# Biaxial strain in the (0001) plane and the band gap of SnPb2I6 (P3m1)

The task is to find the biaxial strain in the (0001) plane at which SnPb2I6 (P3m1) has a band gap of 1.904 eV, to within 0.007 eV. Calculations with rev-vdW-DF2, run in Quantum ESPRESSO 7.5, are used for this. Calculations are available only at the following settings: 0, +1.5, +3 and +4.5 %.

At 0 %, the starting point, the result is 1.926 eV. An extreme setting was used first, and the value it produced is above the target. Because no setting lies further out, the search proceeds inward to +1.5 %, which gives 1.908 eV. The result lies within the tolerance of the target value, and the search stops after two runs.